Among 12 crystals that contain germanium, the aim is a mean nearest-neighbour distance of 2.641 Å (tolerance 0.040 Å). Candidates are calculated one by one using PBE in GPAW. The table lists each candidate with its known mean atomic mass.

```
candidate      structure  mean atomic mass (u)
Ge3Se2S            P-3m1                 67.98
NaLiGe2             C2/c                 43.80
GePbSe2           P4/mmm                109.44
Ge2SnSe3           P-3m1                 83.48
WMoSi2Ge2             Cm                 80.20
HfTaSi2Ge2            C2                 93.48
ZrNiGe      half-Heusler                 74.18
PtGe           CsCl type                133.86
Mg4SiGeO8           P3m1                 23.28
BeGeAs2              R3m                 57.87
NbSi5Ge3C3          P3m1                 40.60
CuGe2N3           Cmc2_1                 41.80
```

Guided by earlier results for crystals that contain germanium, in which the mean nearest-neighbour distance is mostly larger where the mean atomic mass is higher, the search proceeds accordingly. The first candidate is NaLiGe2, with a mean nearest-neighbour distance of 2.579 Å. The value is too low. Next comes BeGeAs2, with a higher mean atomic mass of 57.87 u, giving 2.326 Å. Against expectation, the value for BeGeAs2 moved away from the target, showing that mean atomic mass is not all that counts. Since the value lies below the target, we choose Ge2SnSe3, a crystal with a higher mean atomic mass (83.48 u). It returns 2.871 Å. A linear estimate from the last two results places the target near a mean atomic mass of 72.67 u. The closest remaining candidate, ZrNiGe at 74.18 u, yields 2.550 Å. Drawing a straight line through the last two results suggests a mean atomic mass near 76.82 u. The nearest remaining candidate is WMoSi2Ge2 (80.20 u), giving 2.643 Å. No further candidates need to be examined, since this crystal meets the tolerance.